The question addressed by these HSE03 calculations in VASP 6.6.1 is at which pressure the band gap of Ga3AlAs4 (Amm2) equals 1.662 eV, within a tolerance of 0.030 eV. The crystal structures used here had been relaxed beforehand with PBE. Only the settings 0, 2, 4, 6 and 8 GPa were available for the runs.

The search begins at 0 GPa, with a result of 1.078 eV. The opening run sat at one end of the available settings, and the value it produced was too low. The remaining candidates all lie on one side, so 4 GPa comes next. Its result is 1.492 eV. From the last two runs, a linear estimate puts the target at about 5.6 GPa. The closest setting available is 6 GPa, and there the result is 1.661 eV. This meets the target of 1.662 eV within the tolerance, so the search stops after three runs.